### Finding the biaxial strain in the (100) plane that gives Co4Ni (Immm) the wanted density

Question: which biaxial strain in the (100) plane brings the density of Co4Ni (Immm) to 9.170 g/cm³, within 0.030 g/cm³? We use PET-OMat-S calculations in UPET to find out. Pick the setting from this list: -2, -1, 0, +1 and +2 %. Other values cannot be run.

Run 1 is at +2 %. We get 8.770 g/cm³. With 0 % we get 9.023 g/cm³. We chose this setting because the last value was too low and stretching a crystal usually lowers its density. A straight line through the last two runs reaches the target at about −1.2 %. The nearest available setting is −1 %. It gives 9.162 g/cm³. This is within the tolerance, so the search ends.